**A target transverse speed of sound among crystals that contain mercury**

Which of 10 crystals that contain mercury has a transverse speed of sound of 0.983 km/s, within 0.030 km/s? Candidates are calculated one at a time with PBE using GPAW.

For every candidate, the mean atomic mass is already available. The list follows.

| candidate | mean atomic mass (u) |
|---|---|
| Be2HgTe2Se (I-4m2) | 92.1 |
| Rb2CdHgF6 (Fm-3m) | 59.8 |
| ZrCu2Hg (Heusler) | 104.7 |
| Zn2CdHgS4 (P3m1) | 71.5 |
| HgTe (P3_121) | 164.1 |
| Ag3Hg (Cu3Au type) | 131.1 |
| Cd2HgTe2S (P3m1) | 118.8 |
| MgHg2Te2Se (P3m1) | 126.6 |
| HgSe (zinc blende) | 139.8 |
| ZnIn4HgS8 (F-43m) | 70.1 |

Among crystals that contain mercury, a higher mean atomic mass usually goes with a lower transverse speed of sound. The search uses this to pick the next candidate.

The first candidate is Be2HgTe2Se. Its transverse speed of sound comes out as 2.102 km/s. The value is too high. The next crystal, HgTe, has a higher mean atomic mass of 164.1 u. The result is 0.967 km/s. This crystal meets the target. No further candidates were checked.